We want the volume per atom of Ni3PtSi4 (Pm) to come to 13.13 Å³, give or take 0.01 Å³, and we look for the biaxial strain in the (001) plane that does this. Each run is a revPBE calculation in SIESTA. Only -1.5, -1, -0.5 and 0 % can be chosen as settings for a run.

Our first calculation is at 0 %. It gives 13.20 Å³.
The current value is too high, and since stretching a crystal usually gives it more volume, we choose -1 % for the next run. It yields 13.07 Å³.
The linear estimate from the two latest results is about -0.54 %. The closest setting to that is -0.5 %, which gives 13.13 Å³.
With this, we are within the tolerance of the target, and no further runs are needed.